We are looking among 9 crystals that contain tellurium for one with a density of 5.28 g/cm³, give or take 0.06 g/cm³. Each candidate is calculated separately with PBE+D3 in VASP. The mean atomic mass of each candidate is already known and listed here.

```
candidate           mean atomic mass (u)
Cu2TeS (P4mm)                       71.7
Al3Te4 (Fd-3m)                      84.5
Cd2TeS (P-4m2)                      96.1
ZnCd2Hg2Te5 (Imm2)                 132.9
Ga2TeSe (P-6m2)                     86.5
Cd2TeSe (P3m1)                     107.8
MgHgTeSe (Pmm2)                    107.9
Cd4Te2SeS (Pmm2)                   102.0
MgZnTe2 (P3m1)                      86.2
```

Among crystals that contain tellurium, a higher mean atomic mass has mostly gone with a higher density in earlier results. That guides which candidate we try.

1. The first candidate is ZnCd2Hg2Te5, and its density comes out as 6.57 g/cm³.
2. That is too high, so the next pick has a lower mean atomic mass: Cd4Te2SeS, at 102.0 u. It gives 5.53 g/cm³.
3. Fit a straight line to the last two results and the target falls at a mean atomic mass of roughly 94.6 u. We take Cd2TeS, with 96.1 u, and get 5.36 g/cm³.
4. Drawing a line through the last two points, the target sits near a mean atomic mass of 93.3 u. Ga2TeSe comes closest with 86.5 u and gives 5.15 g/cm³.

Look at the interval first. The rule and the results put the wanted mean atomic mass between 86.5 u and 96.1 u. Then look at what is still untried: none of it lands in that interval. That leaves Cd2TeS as the closest result, at 5.36 g/cm³, after four runs.